## Finding the biaxial strain in the (0001) plane that gives Mo2SeS3 (P-3m1) the minimum direct gap we want

I searched for the biaxial strain in the (0001) plane at which the minimum direct gap of Mo2SeS3 (P-3m1) is 2.156 eV, give or take 0.030 eV, using HSE06@PBE in GPAW. All structures had been relaxed beforehand with PBE+D3(BJ). The setup allows runs at 0, +1, +2 and +3 %, but not at any other setting.

First I tried 0 % and got 2.204 eV.

After the first result came back too high at an end of the range, the search could only go one way. +1 % was next in line and returned 2.076 eV.

Neither of the adjacent settings 0 % and +1 % gets within the tolerance, although 2.156 eV lies between what they give. The best of them is 0 %, with 2.204 eV. By linear interpolation the target would be reached at about +0.4 %, which is not one of the available settings.